The mean nearest-neighbour distance of NaCu4S4 (P-3m1) should come to 1.9868 Å, within 0.0200 Å. The question is which share of S replaced by O achieves this. Runs with PBE in Quantum ESPRESSO are used to find out. The search is limited to 0, 25, 50, 75 and 100 %. Runs cannot be made at any other setting.

The opening run uses 0 %. It yields 2.3105 Å. The first run used the setting at one end of the range. Its value was too high. Only settings on one side remain. The next run uses 25 %. It gives 2.1858 Å.

The last two runs suggest, on a straight line, a setting of about 65 %. The nearest available one is 75 %. At 75 %, the value is 2.0310 Å. The last two runs define a straight line. It meets the target near 89 %. The run is made at 100 %, the nearest setting, and gives 1.9730 Å. The result meets the target of 1.9868 Å within the tolerance. The search stops after four runs.